This entry looks for the pressure at which KTaS3 (R3m) has a lattice parameter a of 6.71 Å, within 0.01 Å. The runs use PBEsol in Quantum ESPRESSO. No setting other than 0, 2, 4, 6 and 8 GPa is open for a run.

The first run, at 6 GPa, gives 6.67 Å. The last result was too low. The choice of the next setting follows from the fact that pressure usually shortens the lattice parameters. That setting is 2 GPa. It yields 6.76 Å.

The last two points, joined by a straight line, meet the target at about 4.2 GPa. The closest setting on offer is 4 GPa. There the value is 6.71 Å. This lies close enough to the target of 6.71 Å. The search stops after three runs.